The share of P replaced by Sb is sought at which the mean nearest-neighbour distance of GaP (zinc blende) reaches 2.61 Å, within 0.01 Å. This is answered by calculations with PET-OMAD-S+D3(BJ) in UPET 0.3.1. The runs are limited to 0, 12.5, 50, 87.5 and 100 %.

A first run at 50 % gives 2.43 Å. This result is too low. To find the direction, a second run is needed. At 0 %, it gives 2.33 Å.

That step led away from the target. The next run is made at 87.5 %, giving 2.53 Å. The direction was right, but the step was too short. The next run is made at 100 %. The result is 2.61 Å. The result is close enough to 2.61 Å, and the search is complete.